We looked among 10 films that contain phosphorus for one whose ionisation energy came to 5.9 eV, within 0.1 eV, calculating one candidate after another with PBEsol in ABINIT. For each candidate, the band gap was known from previous calculations. These values are collected in the following table.

```json
[
  {"candidate": "Li4PCl(11-20)", "crystal structure": "R-3m", "film": "10.5 Å", "band gap (eV)": 1.209},
  {"candidate": "Al4GaAsP4(010)", "crystal structure": "Cm", "film": "7.8 Å", "band gap (eV)": 1.200},
  {"candidate": "Al2GaP3(11-20)", "crystal structure": "P3m1", "film": "5.8 Å", "band gap (eV)": 0.380},
  {"candidate": "Al3GaP4(010)", "crystal structure": "Cm", "film": "9.6 Å", "band gap (eV)": 1.671},
  {"candidate": "GaP(110)", "crystal structure": "zinc blende", "film": "3.8 Å", "band gap (eV)": 1.775},
  {"candidate": "AlP(11-20)", "crystal structure": "wurtzite", "film": "7.7 Å", "band gap (eV)": 1.799},
  {"candidate": "AlGa5P6(010)", "crystal structure": "Cm", "film": "5.8 Å", "band gap (eV)": 0.305},
  {"candidate": "GaInP2(100)", "crystal structure": "Pmn2_1", "film": "4.0 Å", "band gap (eV)": 1.768},
  {"candidate": "AlBP2(11-20)", "crystal structure": "R3m", "film": "5.3 Å", "band gap (eV)": 0.592},
  {"candidate": "AlPO4(100)", "crystal structure": "I-4", "film": "7.6 Å", "band gap (eV)": 3.739}
]
```

For films that contain phosphorus, earlier results suggested that a larger band gap usually meant a higher ionisation energy, so the search followed that lead.

1. GaInP2(100) was calculated first. Its ionisation energy came to 5.5 eV.
2. With the result too low, the next pick was AlP(11-20), whose band gap was larger at 1.799 eV. It gave 5.9 eV.

With that result, the search had found its crystal after two runs.